# Target mean nearest-neighbour distance of SiGe3O8 (P2): scan over biaxial strain in the (001) plane

The task was to find the biaxial strain in the (001) plane at which the mean nearest-neighbour distance of SiGe3O8 (P2) reached 1.8439 Å, within 0.0005 Å. This was answered with calculations using PBE in VASP. Only the settings -1, -0.5, 0, +0.5 and +1 % were accessible to the calculations.

Starting at 0 %, the calculation returned 1.8410 Å. Because stretching a crystal usually moves its atoms apart, a value that was too low pointed towards +1 %. The run at +1 % gave 1.8455 Å. From the last two runs, a linear estimate placed the target near +0.64 %. We used the closest available setting, +0.5 %, and obtained 1.8436 Å. This met the requirement, and no further runs were made.

Each run described above appears in the table that follows, in the order in which it was carried out.

| strain (%) | mean nearest-neighbour distance (Å) |
|---|---|
| 0 | 1.8410 |
| 1 | 1.8455 |
| 0.5 | 1.8436 |